Goal: a Debye temperature of 402.02 K for GaAs (zinc blende), within 5.00 K, by adjusting the share of As replaced by P. Calculations: PBEsol, VASP. The only settings available for runs are 0, 25, 50, 75 and 100 %.

The first run, at 25 %, gives 354.07 K. Too low so far. With only one point the direction is unclear, so the second run is at 75 %, giving 403.99 K. The target of 402.02 K is met within the tolerance, and the search stops.